For AlP (zinc blende), we look for the share of P replaced by As that brings the density to 3.94 g/cm³, within 0.08 g/cm³. Each setting is calculated with GFN1-xTB, using tblite. The available settings are 0, 25, 50, 75 and 100 %. Runs at other values are not possible.

The first run, at 75 %, gives 3.51 g/cm³. The result lies below the target. To find the direction, a second point is calculated at 25 %. It gives 2.67 g/cm³. Wrong direction. A run at 100 %, on the opposite side, gives 3.91 g/cm³. That is close enough to the target 3.94 g/cm³, and the search ends after three runs.